Calculations with PBEsol, carried out in GPAW, were used to determine the strain along [001] under uniaxial stress at which the basal-plane lattice thermal conductivity at 300 K of MgF2 (rutile) equals 16.3 W/(m K) within 0.1 W/(m K). Calculations are available only at the following settings: -2, -1, 0, +1 and +2 %.

The run at +1 %, the first of the series, gives 15.8 W/(m K). The result lies below the target. To establish the direction, a second calculation is performed at +2 %, which yields 15.2 W/(m K). From the last two points, a linear estimate puts the target at roughly +0.2 %. The nearest setting is 0 %, where the result is 16.3 W/(m K). This value lies within the tolerance of the target, and the search stops after three runs.